The aim is to find, among 13 crystals of four elements, one whose maximum zone-centre phonon frequency without LO shift is 315.15 cm⁻¹ to within 20.00 cm⁻¹. Each candidate is calculated in turn with PBEsol, using GPAW 26.7.0. We already have the volume per atom for all candidates from earlier calculations. Here they are:

| candidate | structure | volume per atom (Å³) |
|---|---|---|
| TiVMnFe | P4mm | 12.01 |
| AgBi2S3Br | P2_1/m | 23.29 |
| HgPb2Te2S | P3m1 | 37.86 |
| MgHgSn2As4 | I-4 | 27.83 |
| HfNb2MoC4 | C2/m | 11.04 |
| LuCuIN | P3m1 | 19.52 |
| LaYMgOs | F-43m | 22.88 |
| Si3GeSnC3 | P3m1 | 13.96 |
| K2NaAlF6 | Fm-3m | 13.44 |
| LiLaVAs2 | Pmmm | 19.14 |
| GaInSeS | Pmn2_1 | 22.57 |
| ScTaSi2O8 | I-4m2 | 10.43 |
| GeSnSeS | R3m | 22.70 |

Earlier results for crystals of four elements show that those with a larger volume per atom mostly have a lower maximum zone-centre phonon frequency without LO shift, which helps choose where to look next.

The first candidate is MgHgSn2As4, and its maximum zone-centre phonon frequency without LO shift comes out as 284.70 cm⁻¹. Too low a value calls for a smaller volume per atom. The candidate AgBi2S3Br, with 23.29 Å³, is calculated next and gives 288.93 cm⁻¹. That is too low, so a crystal with a smaller volume per atom is next: GaInSeS, whose volume per atom is 22.57 Å³. It gives 316.30 cm⁻¹. This crystal meets the requirement, which finishes the search after three runs.